This section determines, by HSE06@PBE calculations in GPAW 26.7.0, the strain along [11-20] under uniaxial stress that brings the minimum direct gap of SbI3 (P6_3) to 2.557 eV with a tolerance of 0.002 eV. The crystal structures were relaxed beforehand with r2SCAN+D3(BJ), a different method from the one used for the values here. Only the settings -3.6, -2.4, -1.2 and 0 % are available for these runs.

The first run, at 0 %, gives 2.564 eV. Next is -2.4 %, which gives 2.462 eV. It was chosen because the first run, at an extreme of the range, gave a value above the target, so only one side of the range was left to search. With the results at -2.4 % and 0 % on either side of the target, -1.2 % is chosen as a point in between, giving 2.558 eV. The result is within tolerance, which concludes the search.

The following table sets out all of the runs above, in the order in which they were performed.

| strain (%) | minimum direct gap (eV) |
|---|---|
| 0 | 2.564 |
| -2.4 | 2.462 |
| -1.2 | 2.558 |